## Locating the pressure that yields a desired volume per atom for MgCdCu2O4 (P4mm)

We determine the pressure at which MgCdCu2O4 (P4mm) attains a volume per atom of 12.276 Å³ to within 0.100 Å³, using rev-vdW-DF2 in VASP. Runs can be carried out only at 0, 2.5, 5 and 7.5 GPa, with no intermediate settings.

The search begins at 0 GPa, with a result of 13.289 Å³. The value obtained so far is too high. It is known that pressure lowers the volume per atom, so the search moves to 5 GPa and obtains 11.726 Å³. The last two results, joined by a straight line, meet the target at roughly 3.2 GPa. At 2.5 GPa, the nearest setting, the calculation yields 12.337 Å³. The result is close enough to the target of 12.276 Å³, so no further runs are needed.